## Search over pressure for a given Drude plasma energy of AlCu3 (Fm-3m)

Which pressure brings the Drude plasma energy of AlCu3 (Fm-3m) to 9.451 eV, within 0.020 eV? Calculations with PBEsol, done in the unnamed plane-wave code, settle this. Calculations can be done at 0, 5, 10, 15 and 20 GPa and at no other setting.

Start at 20 GPa. The run gives 9.495 eV.

The first run used a setting at one end of the range. Its value was too high. Only settings on one side remain. The next run uses 15 GPa. It gives 9.416 eV. The search ends without a match. The target 9.451 eV lies between the results for 15 GPa and 20 GPa. These are neighbouring settings. Both results miss the tolerance. Setting 15 GPa comes closest, at 9.416 eV. Linear interpolation gives about 17.2 GPa.